**Dependence of the mean nearest-neighbour distance of AlIn3Sb4 (Pm) on strain along [100] under uniaxial stress**

At what strain along [100] under uniaxial stress does AlIn3Sb4 (Pm) have a mean nearest-neighbour distance of 2.7876 Å, within 0.0006 Å? Calculations with SevenNet-l3i5 in SevenNet 0.13.0 answer this. The data cover the settings -2, -1, 0, +1 and +2 % and no others.

A first calculation at 0 % returns 2.7911 Å. At this point the value is too high. From physics, stretching a crystal usually moves its atoms apart, so −2 % comes next, with a result of 2.7841 Å. A straight line through the last two runs reaches the target at about −1.0 %. The nearest available setting is −1 %, which gives 2.7877 Å. The search is complete after three runs, since the result lies within the tolerance.